### Selecting from crystals that contain nitrogen by shear modulus

The question here is which of the 10 crystals that contain nitrogen comes to a shear modulus of 182.9 GPa, to within 6.0 GPa. Calculations are done one candidate at a time, with HSE06 in the unnamed code.

The table below lists the mean nearest-neighbour distance of each candidate, taken from earlier calculations.

```
candidate        mean nearest-neighbour distance (Å)
Ti3N (P6_322)                                  2.056
ZrTaN2 (Pmma)                                  2.233
Ta3MoN4 (P-6m2)                                2.201
Nb6CN2 (P-31m)                                 2.155
VMo3N4 (P-3m1)                                 2.119
VW2N3 (R32)                                    2.121
MgHfN2 (P3m1)                                  2.074
HfTi2N (Cmmm)                                  2.102
TiMo3N4 (P-3m1)                                2.136
SiGe4SnN8 (Pm)                                 1.817
```

Earlier results for crystals that contain nitrogen show that those with a larger mean nearest-neighbour distance mostly have a higher shear modulus, and this guided the choice of candidates.

MgHfN2 is calculated first and gives 76.6 GPa. Too low. Moving to a larger mean nearest-neighbour distance, the search takes ZrTaN2, at 2.233 Å, which returns 180.5 GPa. ZrTaN2 meets the target with 180.5 GPa, after two runs.